Target: a density of 8.313 g/cm³ for MnMoN2 (P-6m2), within 0.010 g/cm³. Setting: pressure. Method: PBEsol in the unnamed plane-wave code. For this, the options are 0, 3, 6, 9 and 12 GPa, with nothing outside that list.

The first run, at 0 GPa, gives 8.234 g/cm³.

3 GPa comes next, because the value is too low and pressure raises the density. This run gives 8.308 g/cm³. This is close enough to 8.313 g/cm³, and the search ends.